The search covers 16 films that contain cadmium, with a target work function of 4.562 eV and a tolerance of 0.070 eV. Calculations are made with PBEsol in VASP 6.6.1, one candidate at a time. From previous calculations, the mean nearest-neighbour distance is available for each candidate. These values are given below.

\begin{tabular}{lrrr}
\hline
candidate & crystal structure & film & mean nearest-neighbour distance (Å) \\
\hline
MgCdO2(10-10) & R-3m & 4.5 Å & 2.01 \\
CaCdPb(10-10) & P-62m & 13.3 Å & 3.06 \\
Al2Cd(100) & Immm & 10.1 Å & 2.75 \\
CdAu(11-20) & R-3m & 7.5 Å & 2.83 \\
CrCdSe2(11-20) & R3m & 6.2 Å & 2.48 \\
Mg3Zn2Cd(001) & – & 14 Å, Cd at the surface & 2.76 \\
ZnCdPt2(110) & P4/mmm & 4.1 Å & 2.69 \\
MgCdAg2(110) & Heusler & 7.0 Å & 2.83 \\
CdAg3(0001) & P6\_3/mmc & 9.6 Å & 2.88 \\
Al4CdPt(11-20) & R-3m & 8.5 Å & 2.53 \\
Cd2Au3(001) & C2/m & 4.7 Å & 2.74 \\
CdAgSb(110) & half-Heusler & 4.6 Å & 2.73 \\
CdO(110) & rock salt & 8.3 Å & 2.29 \\
CdPdO3(010) & Cc & 7.1 Å & 1.96 \\
CdAg(11-20) & WC type & 6.0 Å & 2.80 \\
CsCd2(110) & – & 8 Å, Cd at the surface & 3.62 \\
\hline
\end{tabular}

For films that contain cadmium, earlier calculations indicate that the work function is mostly smaller where the mean nearest-neighbour distance is larger. Candidates are selected with this in mind.

For MgCdO2(10-10), the first candidate, the work function comes out as 4.709 eV. Too high. A larger mean nearest-neighbour distance is chosen next, that of CdO(110) (2.29 Å), which yields 4.948 eV. The value for CdO(110) departs from the target despite the rule of thumb, indicating that the mean nearest-neighbour distance is not decisive by itself. The search proceeds. Since the value is too high, CrCdSe2(11-20) is calculated next for its larger mean nearest-neighbour distance of 2.48 Å. The result is 4.539 eV. The crystal sought is thus identified after three runs.